Using PBEsol in VASP, we determine at which strain along [110] under uniaxial stress the volume per atom of Ni3Pt3Sn2 (P-4m2) comes to 14.34 Å³, within 0.01 Å³. Keep in mind that runs exist only for -2.4, -1.6, -0.8 and 0 %, so the answer must be one of these settings.

We begin at 0 %, where the calculation gives 14.39 Å³. Because stretching a crystal usually gives it more volume, a result that is too high tells us which side to search on. The next run uses -0.8 % and gives 14.34 Å³. This meets the target within the tolerance, and the search stops after two runs.